Here the goal is an effective hole mass of 0.52 mₑ, to within 0.04 mₑ, and the candidates are 14 crystals that contain aluminium. Using mBJ in VASP, we calculate them one at a time. The atomic positions and cell shapes come from an earlier relaxation with PBE. We can start from earlier results, which give the following values of minimum direct gap for the candidates.

| candidate | structure | minimum direct gap (eV) |
|---|---|---|
| Sc2AlGaN4 | Pmm2 | 2.848 |
| Sc2AlInN4 | P2/m | 2.404 |
| Al3PN2 | Imm2 | 0.684 |
| AlGa2SbP2 | P3m1 | 0.477 |
| ZnAl4CdO8 | F-43m | 4.908 |
| Y2ScAlO6 | P4/mmm | 3.509 |
| AlGa2P2N | P3m1 | 0.681 |
| Al3InO6 | R3 | 5.358 |
| Al4As3P | I-42m | 2.248 |
| InAlN2 | R3m | 1.340 |
| YSc2Al2N5 | C2/m | 2.430 |
| Sc2Al2GaN5 | C2/m | 2.442 |
| AlBP2 | Pm | 1.429 |
| YAlGaN3 | Cm | 3.612 |

Past results for crystals that contain aluminium point the way, since a larger minimum direct gap in these crystals has mostly come with a larger effective hole mass.

1. AlBP2 goes first, and its effective hole mass comes out at 0.42 mₑ.
2. The result is below the target, so we turn to a crystal with a larger minimum direct gap, namely Al4As3P (2.248 eV), which gives 0.33 mₑ.
3. Contrary to the rule of thumb, Al4As3P takes us further from the target. The minimum direct gap is clearly not the whole story, but the search continues. Since the value falls short, we look for a larger minimum direct gap and choose Sc2AlGaN4, with 2.848 eV. Its result is 0.57 mₑ.
4. The last two results, joined by a straight line, reach the target at a minimum direct gap of about 2.723 eV. Among the remaining crystals, Sc2Al2GaN5 is nearest with 2.442 eV, giving 0.58 mₑ.
5. Sc2Al2GaN5 breaks the rule of thumb. Its result lies further from the target, which shows that the minimum direct gap alone does not decide the outcome. Since the result lies above the target, we turn to a crystal with a smaller minimum direct gap. This is Sc2AlInN4, at 2.404 eV, and it gives 0.53 mₑ.

That matches the target of 0.52 mₑ, so this crystal is the one the search was after.